Among 8 crystals of space group Cmmm that contain oxygen, a crystal with a maximum atomic spin moment of 2.7 μB, within 0.1 μB, is sought. The candidates are calculated individually with LDA in VASP. The geometries were not optimised in these runs but taken from relaxations performed with PBE.

Earlier calculations provide the density of states near the Fermi level for every candidate, as given in the following table.

| candidate | DOS within 0.2 eV of the Fermi level (states/eV per atom) |
|---|---|
| TiTaO4 | 0.66 |
| TaVO4 | 0.61 |
| TiVO4 | 0.51 |
| TiRuO4 | 0.63 |
| NbCrO4 | 0.22 |
| NbVO4 | 0.64 |
| TaMoO4 | 0.72 |
| NbRuO4 | 0.68 |

In earlier results for crystals of space group Cmmm that contain oxygen, the density of states near the Fermi level and the maximum atomic spin moment mostly move in opposite directions, so that a higher density of states near the Fermi level tends to accompany a smaller maximum atomic spin moment. This informs the choice of candidate.

The first candidate is TiVO4, with a maximum atomic spin moment of 0.9 μB. Since the value falls short of the target, the next candidate has a lower density of states near the Fermi level. This is NbCrO4 (0.22 states/eV per atom), which yields 2.7 μB. Since the value is sufficiently close to the target of 2.7 μB, this is the crystal that was being looked for. The search required two runs.